We searched for the shear strain between [110] and [001] that brings the mean nearest-neighbour distance of Mo3Si (Pm-3n) to 2.4981 Å within 0.0005 Å, using PET-OMAD-S in UPET. No setting other than 0, +1.5, +3 and +4.5 % can be run.

The run at 0 % comes first and gives 2.5017 Å. Since the first run was already at an end of the range and came out too high, all remaining settings lie on one side. +1.5 % is next and gives 2.4984 Å. That matches 2.4981 Å within tolerance, so the search stops here, after two runs.